Biaxial strain in the (001) plane needed for a given strain normal to the plane in YInN2 (P4/mmm)

Which biaxial strain in the (001) plane gives YInN2 (P4/mmm) a strain normal to the plane of −1.29 %, within 0.10 %? Runs with PBEsol in VASP 6.6.1 settle it. The search is limited to -2, -1, +1 and +2 %, as runs at other settings are not possible.

The first run, at +1 %, gives −0.65 %.

The current value is too high. It is known that a crystal that is stretched in a plane usually gets thinner across it. This points to +2 %, and the run there gives −1.26 %.

The result lies within the tolerance, so no further run is needed.